The question to be answered is which of 10 crystals of space group P-31m has a maximum zone-centre phonon frequency without LO shift of 680.1 cm⁻¹, within 20.0 cm⁻¹. The maximum zone-centre phonon frequency without LO shift is calculated for one candidate at a time with PET-OMAD-S in UPET. Earlier calculations provide the volume per atom for every candidate, as given in the following table.

| candidate | volume per atom (Å³) |
|---|---|
| SrW2O6 | 13.963 |
| MgW2O6 | 11.170 |
| SrSb2O6 | 14.560 |
| MgSn2Br6 | 30.625 |
| Nb2PbO6 | 14.272 |
| SrAs2O6 | 12.716 |
| BaW2O6 | 15.166 |
| CaTa2O6 | 13.171 |
| Nb6C5N | 10.851 |
| AuPd2Te6 | 24.291 |

Earlier results for crystals of space group P-31m show that those with a larger volume per atom mostly have a lower maximum zone-centre phonon frequency without LO shift. This is used to guide the choice of the next candidate. The search is begun with AuPd2Te6, for which 176.3 cm⁻¹ is obtained. As the result is too low, Nb6C5N is taken next, its volume per atom of 10.851 Å³ being smaller. The calculation gives 719.9 cm⁻¹. From a linear estimate based on the last two results, the target should be met at a volume per atom near 11.835 Å³. The closest candidate left is MgW2O6, with 11.170 Å³, for which 682.6 cm⁻¹ is obtained. This crystal is therefore the one sought, and the search is ended.